### Crystals that contain tin: search for a set volume per atom

Among 10 crystals that contain tin, a crystal with a volume per atom of 14.1 Å³, within 0.6 Å³, was sought. Candidates were calculated one after another with RPBE in Quantum ESPRESSO. The table below gave the known mean atomic mass of each candidate.

```
candidate	structure	mean atomic mass (u)
TiSnPb2O6	P4/mmm	67.70
SiSn	zinc blende	73.40
Ni2AgSn	Heusler	85.99
Li2AgSn	Heusler	60.12
LaFePtSn2	I-4m2	125.45
SiGeSn	Pmma	73.14
Si2Sn	Imma	58.29
SrSnO3	cubic perovskite	50.87
SiSn3	P3m1	96.05
GeSnO4	I-4m2	42.56
```

In earlier results for crystals that contain tin, those with a higher mean atomic mass had mostly shown a larger volume per atom. The candidates were selected on this basis.

1. The search started with Li2AgSn, for which the result was 18.2 Å³.
2. Since the value was above the target, the search moved to a lower mean atomic mass with GeSnO4, at 42.56 u, which gave 12.8 Å³.
3. From the last two results, a straight line gave a mean atomic mass of roughly 46.79 u for the target. SrSnO3, with 50.87 u, was nearest among those left and gave 14.2 Å³.

This was the crystal that had been looked for, and the search ended.